Among 12 crystals that contain aluminium, one with a band gap of 5.033 eV is wanted. Results within 0.100 eV count as a match. The band gap comes from G0W0@PBE calculations in VASP 6.6.1, done for one candidate after another. A relaxation with r2SCAN was done first. The calculations here use the resulting structures.

Each candidate has a known mean atomic mass. These values are given below.

```
candidate,mean atomic mass (u)
SrLaAlO4 (I4mm),45
AlInS3 (R3c),48
GaAlP2 (P-4m2),40
Al5GaAs2P4 (Cm),40
Al3GaAs3P (Pm),51
Al5BN6 (P3m1),19
Al2AsP (P3m1),40
ScAlN2 (P3m1),25
AlB5N6 (P3m1),14
YScAlGaN4 (Pm),36
GaAl3N4 (P-4m2),26
Ga3AlAs4 (P-43m),67
```

Earlier results for crystals that contain aluminium show a trend. Those with a higher mean atomic mass mostly have a smaller band gap. We use this to guide the choice.

For the first run, I chose Al2AsP. Its calculated band gap is 2.017 eV. Since the value is too low, the search moves to a lower mean atomic mass. The next candidate is AlB5N6, with 14 u. It gives 4.970 eV. The target of 5.033 eV is met within the tolerance. The search over crystals took two runs.